## Locating the pressure that yields the required mean nearest-neighbour distance in Sc (hcp)

This entry records a search for the pressure that brings the mean nearest-neighbour distance of Sc (hcp) to 3.1515 Å, with a tolerance of 0.0040 Å. Each run uses r2SCAN in VASP. Results can only be obtained for 0, 1.5, 3 and 4.5 GPa.

A first run at 0 GPa yields 3.2315 Å. At this stage the result is too high. It is known that pressure usually brings the atoms closer together, so the search moved to 1.5 GPa, which gave 3.2016 Å. A straight line through the last two runs reaches the target at about 4.0 GPa. The nearest available setting is 4.5 GPa, which gives 3.1490 Å. The result is within the tolerance, and no further runs are needed.